For Sr3Ca3Hg4 (Amm2), which share of Sr replaced by Ba brings the density of states near the Fermi level to 0.841 states/eV per atom, give or take 0.007 states/eV per atom? We find out by running PBEsol in VASP 6.6.1. Calculations can be done at 0, 33.3, 66.7 and 100 % and at no other settings.

Starting at 100 %, we obtain 0.970 states/eV per atom. We started at the edge of the range and landed too high. From here the search can only go one way, so we try 33.3 %. This gives 0.886 states/eV per atom. Still short of the target, so we push on to 0 %, which gives 0.838 states/eV per atom. That meets the target, so we stop after three runs.